Search among crystals that contain antimony for a given mean nearest-neighbour distance

Among 11 crystals that contain antimony, a crystal with a mean nearest-neighbour distance of 2.6936 Å ± 0.0300 Å is sought. Candidates are calculated one by one with r2SCAN in the unnamed plane-wave code.

For all candidates the mean atomic mass is available in advance, as listed below.

| candidate | structure | mean atomic mass (u) |
|---|---|---|
| Al2GaInSb4 | Pmm2 | 91 |
| Al3B3SbN5 | Amm2 | 25 |
| B3Sb2P | Cmc2_1 | 51 |
| NaLuRhSb | P-43m | 106 |
| AlIn4Sb5 | R3m | 110 |
| In2AuSb3 | P-3m1 | 132 |
| Ga3In2Sb5 | I-4m2 | 105 |
| Li2YSbTe4 | P2/m | 92 |
| Ga2In2Sb3N | R3m | 94 |
| AlGa2Sb2As | Imm2 | 81 |
| BiSbO4 | P-4m2 | 66 |

Trend for crystals that contain antimony from earlier results: higher mean atomic mass, mostly larger mean nearest-neighbour distance. The search follows this trend.

Run 1: Li2YSbTe4, mean nearest-neighbour distance 3.0587 Å. This is too high, so a crystal with a lower mean atomic mass is next: BiSbO4, with a mean atomic mass of 66 u. It gives 2.1526 Å. A straight line through the previous two results gives a mean atomic mass of about 82 u for the target. Next is AlGa2Sb2As (81 u), the nearest remaining, with 2.5296 Å. From the last two results, a linear estimate places the target at a mean atomic mass of about 88 u. The candidate nearest to this is Al2GaInSb4, with a mean atomic mass of 91 u. It gives 2.6837 Å. This meets the target within the tolerance, and the search among the crystals ends here.